# Search among films that contain fluorine for a target ionisation energy

This report covers a search among 8 films that contain fluorine for an ionisation energy of 6.06 eV within 0.09 eV. Each candidate is calculated separately with r2SCAN+rVV10 in the unnamed code. For each candidate, the band gap from earlier calculations is as follows.

```
candidate        crystal structure                   film  band gap (eV)
CaClF(11-20)              P6_3/mmc                  7.9 Å          6.115
BaNiF6(11-20)                 R-3m                  7.3 Å          2.170
SrGeF6(001)                  Fm-3m                 12.6 Å          6.828
Cs2PtBr4F2(110)                  –  8 Å, F at the surface          1.940
CaF2(110)                 fluorite                 15.1 Å          6.488
NaMgF3(001)                   Pnma                  5.4 Å          6.501
Cs3AlF6(110)                 Fm-3m                 13.0 Å          5.861
Cs2SiF6(110)                 Fm-3m                  9.4 Å          7.405
```

For films that contain fluorine, earlier results link a larger band gap to a mostly higher ionisation energy. The next candidate is chosen on that basis. Starting with SrGeF6(001), the calculated ionisation energy is 9.20 eV. Since the result is above target, Cs2PtBr4F2(110) is chosen for its smaller band gap of 1.940 eV. It gives 6.07 eV. The value agrees with 6.06 eV within tolerance, which identifies this crystal as the one being searched for.